Selecting from arsenic-doped crystals for a required maximum gap near the Fermi level

This section describes a search over 10 arsenic-doped crystals. The target is a maximum gap near the Fermi level of 0.675 eV, with a tolerance of 0.050 eV, and each maximum gap near the Fermi level is computed with PBE in GPAW 26.7.0, one candidate at a time.

The table below gives the change in volume per atom for each candidate, taken from earlier calculations.

```
candidate  crystal structure                      defect  change in volume (%)
SiGe                    P3m1  As-doped, cell of 54 atoms                   0.5
LiGaS2                 I-42d  As-doped, cell of 32 atoms                   1.4
CsLi3S2                P-3m1  As-doped, cell of 36 atoms                   1.5
NbCu3Se4               P-43m  As-doped, cell of 32 atoms                   0.1
ZnCdTeSe                 R3m  As-doped, cell of 28 atoms                  -0.1
Si2N2O                Cmc2_1  As-doped, cell of 30 atoms                   2.7
Cd2SeS                 P-4m2  As-doped, cell of 32 atoms                  -0.1
VCoSi           half-Heusler  As-doped, cell of 24 atoms                   0.6
Si4Ge                   R-3m  As-doped, cell of 30 atoms                  -0.2
Si7Ge                     Pm  As-doped, cell of 32 atoms                   0.0
```

For arsenic-doped crystals, earlier calculations show that the maximum gap near the Fermi level is mostly larger where the change in volume per atom is larger. We made use of this trend when choosing candidates.

For As-doped Si4Ge, the first candidate, the calculated maximum gap near the Fermi level is 0.528 eV. Too low, so we move to a larger change in volume per atom. The candidate As-doped Si7Ge has 0.0 % and gives 0.288 eV. The result for As-doped Si7Ge moved away from the target, against the rule of thumb, so the change in volume per atom is not all that counts. We continue the search. Since the value is too low, the next choice is As-doped SiGe, with a larger change in volume per atom of 0.5 %. Its result is 0.482 eV. The last result falls short, so we go to As-doped VCoSi, where the change in volume per atom is larger (0.6 %). The calculation gives 0.639 eV. This is within the tolerance of the target value, so this crystal is the one we wanted and no further candidates need to be checked.